Among 11 crystals of three elements, a crystal with a minimum direct gap of 3.0 eV, to within 0.2 eV, was sought. Candidates were calculated one after another with PBE, using Quantum ESPRESSO. The following table records the mean nearest-neighbour distance of the candidates, taken from calculations made earlier.

```
candidate        mean nearest-neighbour distance (Å)
Mg4Se3S (Pm-3m)                                2.721
LiAgF2 (I-42d)                                 2.004
Zn3Te2Se (P3m1)                                2.576
Ga4AsP3 (P3m1)                                 2.401
Sc3AlO6 (Cm)                                   1.978
AlIn3N4 (P3m1)                                 2.068
SrCaO4 (I422)                                  1.858
GaIn3P4 (Cm)                                   2.484
Y2Si2O7 (C2/m)                                 1.753
YTaO4 (P-4m2)                                  2.100
YAlO3 (R-3c)                                   1.978
```

In earlier results for crystals of three elements, crystals whose mean nearest-neighbour distance was larger mostly had a smaller minimum direct gap. Candidates were chosen with this in mind.

Starting with Sc3AlO6, the calculation gave 3.8 eV. The value lay above the target, so the search moved to a larger mean nearest-neighbour distance. For YTaO4, with 2.100 Å, the calculation gave 2.9 eV. The crystal was therefore the one sought, and the search concluded.